I have 11 bismuth-doped crystals to choose from, and I want one with a substitution energy of 4.165 eV within 0.100 eV. I compute the substitution energy for one candidate at a time, with PBEsol in the unnamed plane-wave code.

The table below gives the change in volume per atom of each candidate, as known from earlier calculations.

| candidate | crystal structure | defect | change in volume (%) |
|---|---|---|---|
| MgGeN2 | Pna2_1 | Bi-doped, cell of 32 atoms | 4.0 |
| SnPb3O6 | R-3 | Bi-doped, cell of 40 atoms | 2.5 |
| InAgSe2 | R-3m | Bi-doped, cell of 52 atoms | 1.1 |
| SiS2 | I-42d | Bi-doped, cell of 48 atoms | 2.9 |
| HfTi2WO8 | Pmm2 | Bi-doped, cell of 24 atoms | 4.9 |
| CuAgHgSiSe4 | I-4 | Bi-doped, cell of 32 atoms | 1.7 |
| SnPb5Te4S2 | Pm | Bi-doped, cell of 24 atoms | −0.1 |
| ScTaPb2O6 | Amm2 | Bi-doped, cell of 30 atoms | −0.9 |
| Si2Ge2SnC | Cm | Bi-doped, cell of 36 atoms | 0.7 |
| Ga2TeS2 | I4_1md | Bi-doped, cell of 40 atoms | −0.1 |
| VCo2Sn | Heusler | Bi-doped, cell of 32 atoms | 0.9 |

Among bismuth-doped crystals, earlier results show that a larger change in volume per atom mostly goes with a higher substitution energy. I let this guide which candidate to try.

1. I started with Bi-doped Ga2TeS2. Its substitution energy comes out as 1.194 eV.
2. The value is too low. So the next pick is Bi-doped SiS2, whose change in volume per atom is larger, at 2.9 %. It gives 2.687 eV.
3. The value is below the target. I therefore chose Bi-doped HfTi2WO8, with its larger change in volume per atom of 4.9 %, and got 5.223 eV.
4. Drawing a straight line through the two latest results suggests a change in volume per atom of roughly 4.1 %. The closest remaining crystal is Bi-doped MgGeN2, at 4.0 %, which yields 4.095 eV.

This crystal meets the target of 4.165 eV, and I stopped the search here.